Calculations with PBEsol in VASP were used to find at which pressure the lattice parameter c of FeNiPd2 (P2/m) came to 4.612 Å, within 0.004 Å. Runs were possible only at 0, 4, 8 and 12 GPa.

A first run was made at 12 GPa, giving 4.530 Å. The value so far was too low. Since pressure usually shortens the lattice parameters, the next run used 4 GPa, which gave 4.581 Å.

A straight line through the last two runs reached the target at about -0.9 GPa. The nearest available setting was 0 GPa, which gave 4.611 Å. This met the target within the tolerance. In all, three runs were made.